Among 12 crystals of space group P4/mmm that contain sulfur, I looked for one with a volume per atom of 28.4 Å³, within 0.3 Å³, calculating one at a time with r2SCAN+rVV10 in VASP 6.6.1. Below is the mean atomic mass of each candidate, which was known beforehand.

| candidate | mean atomic mass (u) |
|---|---|
| Sn2SeS | 87 |
| Mg2SeS | 40 |
| LaLuS2 | 94 |
| Cd4Se3S | 90 |
| Pb2SeS | 131 |
| Ca2SO | 32 |
| Pb4Se3S | 137 |
| NaBiS2 | 74 |
| Cd2SO | 68 |
| Ge2SeS | 64 |
| SrMgS2 | 44 |
| YPbPS | 90 |

Among crystals of space group P4/mmm that contain sulfur, a higher mean atomic mass has mostly gone with a larger volume per atom in earlier results. That steered which candidate I picked next.

Starting with Mg2SeS, I got a volume per atom of 18.8 Å³. That is too low, so the next candidate needed a higher mean atomic mass: Pb2SeS, with 131 u. It gave 27.5 Å³. Too low, so I picked Pb4Se3S, whose mean atomic mass of 137 u is higher. Its result was 28.4 Å³. Since this is within the tolerance, this crystal is the answer, found after three runs.